This section asks which share of Al replaced by Sc gives LaYAl2O6 (I-42m) a lattice parameter a of 5.3385 Å, within 0.0200 Å. Each run is a MACE-MPA-0 calculation in MACE. Runs are only possible at the following settings: 0, 25, 50, 75 and 100 %.

A first calculation at 75 % yields 5.5888 Å.

The value is above the target. One run alone cannot tell us the direction, so we try 25 % next and obtain 5.4132 Å.

From a linear estimate based on the last two runs, the target lies at about 4 %. Running at 0 %, the nearest available setting, yields 5.3272 Å.

That is within the tolerance, so the search stops here.